For ZrCl4 (P2/c), we search for the pressure at which the density equals 3.36 g/cm³ within 0.04 g/cm³. All runs use r2SCAN+D3(BJ) in VASP 6.6.1. Only 0, 2, 4 and 8 GPa are available as settings for the runs.

We begin with 0 GPa. The result is 2.84 g/cm³.

The current result is too low. We use the fact that pressure raises the density and choose 4 GPa as the next setting. This run gives 3.33 g/cm³.

With this run the target 3.36 g/cm³ is met within the tolerance. The search is complete after two runs.